Calculations with PBEsol in VASP serve to find the strain along [110] under uniaxial stress at which the transverse strain of TiCr2WC2 (P4mm) equals 0.28 % within 0.03 %. Runs could be performed at -1.5, -0.75, +0.75 and +1.5 % and at no other settings.

The initial run at +0.75 % yields -0.13 %. Since a crystal that is stretched in one direction usually shrinks across it and the present value is too low, -0.75 % is the natural next setting. It yields 0.14 %.

By a linear estimate from the last two runs, the target lies at about -1.53 %. The nearest setting, -1.5 %, yields 0.30 %. The result meets the target of 0.28 % within the tolerance, so the search stops here.